**Pressure and the lattice parameter a of AlIn4P5 (Imm2)**

Target: a lattice parameter a of 4.0732 Å within 0.0070 Å for AlIn4P5 (Imm2). Variable: pressure. Calculations: PBE, VASP 6.6.1. Restriction: the setting is limited to 0, 2, 4, 6 and 8 GPa.

First result, at 6 GPa, is 4.0380 Å.

Result so far: too low. Known relation: pressure usually shortens the lattice parameters. Next setting accordingly: 4 GPa. Value: 4.0693 Å.

This is within the tolerance, and the search ends.